### Adjustment of biaxial strain in the (001) plane to reach a target volume per atom in HfO2 (Pca2_1)

The search concerns HfO2 (Pca2_1) and asks which biaxial strain in the (001) plane brings its volume per atom to 10.70 Å³, within 0.03 Å³. The answer is obtained from PBEsol calculations in VASP 6.6.1. Calculations are available only at -1.2, 0, +1.2 and +2.4 %.

A first calculation at 0 % yields 10.88 Å³.

The value obtained so far is too high. Since stretching a crystal usually gives it more volume, the next setting is -1.2 %, which gives 10.71 Å³. This satisfies the tolerance. The search therefore ends, having required two runs in total.